Which of these 16 crystals of space group Cm has a maximum zone-centre phonon frequency without LO shift of 311 cm⁻¹, to within 10 cm⁻¹? We find out by calculating candidates one after another with LDA in CP2K.

For each candidate, the mean nearest-neighbour distance from earlier calculations is listed below.

| candidate | mean nearest-neighbour distance (Å) |
|---|---|
| Ga3InAsN3 | 2.04 |
| Zn2CdTe2S | 2.45 |
| TiMoS4 | 2.38 |
| Ge2SnS3 | 2.53 |
| Sb4TeSe5 | 2.83 |
| AlCuBr2Cl2 | 2.39 |
| ZnInCuSe3 | 2.41 |
| BiSbSe3 | 2.70 |
| Bi2Sb2Te5S | 2.97 |
| ZnHgSe2 | 2.48 |
| Si6GeSn5 | 2.44 |
| Ga3InSb3As | 2.56 |
| Si4GeSn3 | 2.46 |
| Al2GaSb2As | 2.51 |
| Ti2As3P2Cl3 | 2.29 |
| Al2GaInSb4 | 2.65 |

Within crystals of space group Cm, the maximum zone-centre phonon frequency without LO shift is mostly lower when the mean nearest-neighbour distance is larger, based on earlier results. We lean on that here. Starting with Sb4TeSe5, we get a maximum zone-centre phonon frequency without LO shift of 200 cm⁻¹. The result is below target, so a smaller mean nearest-neighbour distance is called for. Al2GaInSb4 has 2.65 Å and comes out at 319 cm⁻¹. The search is done, since this crystal is the match. Total: two runs.